Finding the pressure that gives Pt2Si (I4/mmm) a chosen longitudinal speed of sound

At which pressure does the longitudinal speed of sound of Pt2Si (I4/mmm) reach 4.69 km/s, within 0.01 km/s? Calculations with PBEsol in VASP answer this. Runs can be made at 0, 2.5, 5 and 7.5 GPa only.

A first calculation at 0 GPa yields 4.62 km/s. A result that is too low at an extreme setting leaves settings on one side only. The search therefore continued with 2.5 GPa. This run gave 4.70 km/s. The value is within the tolerance of the target, so the search stopped. Between the runs, an interpolation puts exactly 4.69 km/s at about 2.19 GPa.